Task: determine the biaxial strain in the (0001) plane for which the density of GaAlSb2 (R3m) equals 4.73 g/cm³ to within 0.02 g/cm³, using PET-OMAD-S calculations in UPET 0.3.1. Only -2.4, -1.2, 0, +1.2 and +2.4 % may be used as settings for the runs.

We start at 0 % and obtain 4.90 g/cm³.

So far the result is too high, and stretching a crystal usually lowers its density. This points to +2.4 %, where we obtain 4.73 g/cm³. That lies within the tolerance, and the search is complete after two runs.